**Dependence of the mean nearest-neighbour distance of W2MoO9 (P4/mmm) on pressure**

This section finds, by LDA calculations in SIESTA 5.4.2, the pressure at which the mean nearest-neighbour distance of W2MoO9 (P4/mmm) comes within 0.0009 Å of 1.8823 Å. Calculations are available only at 0, 2, 4 and 8 GPa.

Run 1: 0 GPa, result 1.8875 Å. The result is too high. The next setting, 4 GPa, was taken on the side indicated by the fact that pressure usually brings the atoms closer together. It gave 1.8784 Å.

A straight line through the last two results puts the target near 2.3 GPa. At 2 GPa, the nearest setting available, the value is 1.8828 Å. This satisfies the tolerance for the target value 1.8823 Å, and the search ends after three runs.